**Finding the share of In replaced by Al that gives InAs (zinc blende) a chosen mean nearest-neighbour distance**

The target is a mean nearest-neighbour distance of 2.5218 Å for InAs (zinc blende), within 0.0050 Å. The setting to vary is the share of In replaced by Al. Each run uses PET-OMAD-S in UPET 0.3.1. Only the following settings can be computed: 0, 25, 50, 75 and 100 %.

The search begins at 100 %. This gives 2.4592 Å. An extreme setting was tried first. The value there is too low. Only one direction is left open. Setting 75 % is run next. It yields 2.4865 Å. Draw a straight line through the last two points. It meets the target near 43 %. At 50 %, the closest setting, we get 2.5124 Å. The last step went the right way but not far enough. So the next run is at 25 %, further on. It gives 2.5380 Å. The target 2.5218 Å lies between the results for 25 % and 50 %. No setting exists between these two. Neither result is within the tolerance. The best available is 50 %, giving 2.5124 Å. A line through both results meets the target at roughly 41 %.